### Finding the share of Si replaced by Al that gives NiSi (Pmmn) a chosen lattice parameter c

In this example we search for a value of the share of Si replaced by Al. At that value, the lattice parameter c of NiSi (Pmmn) should be 4.7188 Å, give or take 0.0050 Å. We use r2SCAN in VASP for every run. Keep in mind that only a few settings are available. They are 0, 6.25, 12.5 and 25 %.

First we try 25 %. We obtain 4.7628 Å. The first run sat at one end of the range of settings, and its result came out too high. That leaves settings on one side only. The next run, at 12.5 %, gives 4.7194 Å. That is what we wanted. The target of 4.7188 Å is reached within the tolerance, and the search ends after two runs.